The aim is to find, among 11 crystals that contain cobalt, one with a mean nearest-neighbour distance of 2.5608 Å, give or take 0.0200 Å. Candidates are calculated one by one with PBE in the unnamed code.

The table below gives the known mean atomic mass of each candidate.

| candidate | structure | mean atomic mass (u) |
|---|---|---|
| CoMoSi2 | P4/mmm | 53 |
| Fe3CoNiPt | Amm2 | 80 |
| SrCoO3 | cubic perovskite | 39 |
| Mn3Co3SbAsP | P-6 | 63 |
| Co9Pd5 | P3m1 | 76 |
| Co3Ni2Pt3 | R3m | 110 |
| Co2SnO4 | Imma | 43 |
| CoNiSi3Ge | R3m | 46 |
| Be3CoO4 | I-42m | 19 |
| GaCo | CsCl type | 64 |
| MnCoO3 | R3c | 32 |

Previous results for crystals that contain cobalt point to a simple pattern. Where the mean atomic mass is higher, the mean nearest-neighbour distance is mostly larger as well, and the search follows that.

Candidate one is Be3CoO4, and it gives 1.7068 Å. Too low, so the next pick has a higher mean atomic mass. That is Fe3CoNiPt, at 80 u, and it comes out at 2.5283 Å. The result is below the target. Moving to a higher mean atomic mass, we try Co3Ni2Pt3 (110 u), which gives 2.5521 Å. That is a match, which ends the search after three runs.